For AlB2SbP2 (P3m1), which share of P replaced by As gives a density of 4.91 g/cm³, to within 0.05 g/cm³? Calculations with PET-OMAD-S, run in UPET, will tell us. Calculations are possible at 0, 25, 50, 75 and 100 %, but not at any setting in between.

Starting at 25 %, we obtain 4.16 g/cm³. This lies below the target, and one point alone does not tell us which way to move. At 0 % we obtain 3.90 g/cm³. From a straight line through the two most recent points, the target lies near 97 %. At 100 %, the nearest available setting, the result is 4.90 g/cm³. The target of 4.91 g/cm³ is met within the tolerance, and the search ends here.